# Locating a specified Sommerfeld coefficient among crystals that contain zinc

Candidates: 10 crystals that contain zinc. The Sommerfeld coefficient of each is calculated in turn with PBEsol+DMFT in w2dynamics until one reaches 10.932 mJ/(K²·mol of atoms) within 0.300 mJ/(K²·mol of atoms). The crystal structures were relaxed beforehand with a different method, PBEsol. The DMFT results are for the paramagnetic state at 600 K.

Candidate maximum instantaneous d-shell moments from earlier calculations are tabulated below.

```
candidate	structure	max. instantaneous moment of a d shell (μB)
ZnMoO3	R-3	1.72
V2Zn3Al3	C222	2.26
ZnCuS2	P-4m2	0.52
Zn6Mo	Fm-3m	1.71
Mn3ZnGe2	P6/mmm	2.52
Zn2CdCo6Si3	Cmmm	1.32
ZnNi3	Cu3Au type	0.99
V2ZnAl5	Cmmm	1.93
Zn3CuS4	P-43m	0.46
ZnCu3S4	P-43m	0.54
```

Guide for crystals that contain zinc: a larger maximum instantaneous d-shell moment mostly means a larger Sommerfeld coefficient, according to earlier results. The search starts with ZnNi3, which gives 8.738 mJ/(K²·mol of atoms). To raise the value, a crystal with a larger maximum instantaneous d-shell moment is taken: Zn2CdCo6Si3, at 1.32 μB. Its result is 1.878 mJ/(K²·mol of atoms). Against the rule of thumb, Zn2CdCo6Si3 moved the result away from the target. The maximum instantaneous d-shell moment does not determine the outcome alone. The search goes on. To raise the value, a crystal with a larger maximum instantaneous d-shell moment is taken: Mn3ZnGe2, at 2.52 μB. Its result is 11.061 mJ/(K²·mol of atoms). This crystal meets the target of 10.932 mJ/(K²·mol of atoms) within tolerance. The search ends after three runs.